### Target density of NbSiAs (P4/nmm): scan over biaxial strain in the (001) plane

Calculations with PBE in GPAW 26.7.0 were run for NbSiAs (P4/nmm) to find the biaxial strain in the (001) plane giving a density of 6.837 g/cm³, within 0.020 g/cm³. Runs were limited to -2, -1, 0, +1 and +2 %, and the answer was sought among these settings only.

A first run was made at 0 %. It gave 6.638 g/cm³.

The next setting followed from physics: stretching a crystal usually lowers its density. As the value was too low, we ran −1 %, which gave 6.736 g/cm³.

A straight line through the last two runs reached the target at about −2.0 %. The nearest available setting was −2 %, which gave 6.836 g/cm³.

That result was close enough to 6.837 g/cm³, so the search stopped after three runs.

The following table records every run, in the sequence in which it was done.

| strain (%) | density (g/cm³) |
|---|---|
| 0 | 6.638 |
| −1 | 6.736 |
| −2 | 6.836 |